**A target minimum optical phonon frequency among crystals that contain aluminium**

The search covers 15 crystals that contain aluminium. The target is a minimum optical phonon frequency of 105.8 cm⁻¹ with a tolerance of 3.0 cm⁻¹, and each candidate is calculated singly with PET-OMat-S in UPET 0.3.1.

The table below lists the bulk modulus for each candidate. These values come from earlier calculations.

| candidate | bulk modulus (GPa) |
|---|---|
| TiTaAl9Mo (Fmm2) | 125.14 |
| TaAlRu2 (P4/mmm) | 219.44 |
| Al3CoAgPt (P4mm) | 132.77 |
| Al5Co2Ru3 (Cmmm) | 185.27 |
| Al3NiCuPt (Amm2) | 151.13 |
| Al6Pt3Ir (P3m1) | 153.46 |
| Al4CoNiIr2 (P4/mmm) | 191.38 |
| Al5As2P3 (Cm) | 75.85 |
| Al3InNi4 (Im-3m) | 148.00 |
| Al2GaIn2Sb5 (Imm2) | 42.40 |
| Al2Ga4Sb3P3 (Pm) | 56.81 |
| AlPtMo6 (Pm-3) | 218.81 |
| Al6Co3Ni2Ag (P-3m1) | 145.97 |
| Al2GaSb2As (Pm) | 51.42 |
| AlSb2P3 (I-4m2) | 52.52 |

Earlier results for crystals that contain aluminium show that a higher bulk modulus mostly goes with a higher minimum optical phonon frequency. This trend guides the choice of candidates.

The first candidate is Al6Co3Ni2Ag. Its minimum optical phonon frequency comes out as 76.4 cm⁻¹. This result is too low. A crystal with a higher bulk modulus is taken next. This is AlPtMo6, with a bulk modulus of 218.81 GPa, and it gives 103.2 cm⁻¹. It meets the target of 105.8 cm⁻¹ within the tolerance. The search ends after two runs.